We seek the pressure at which LiInO (C2/m) has a mean nearest-neighbour distance of 1.9819 Å, within 0.0040 Å. The calculations use rev-vdW-DF2 in CP2K. Only the following settings can be computed: 0, 2, 4 and 8 GPa.

The search begins at 0 GPa. This gives 2.0323 Å. The value so far is too high. We know that pressure usually brings the atoms closer together. The next setting is therefore 2 GPa. It gives 2.0067 Å. From the last two runs, a straight line gives about 3.9 GPa. We take 4 GPa, the nearest setting. It returns 1.9830 Å. This matches the target of 1.9819 Å within the tolerance. The search ends after three runs.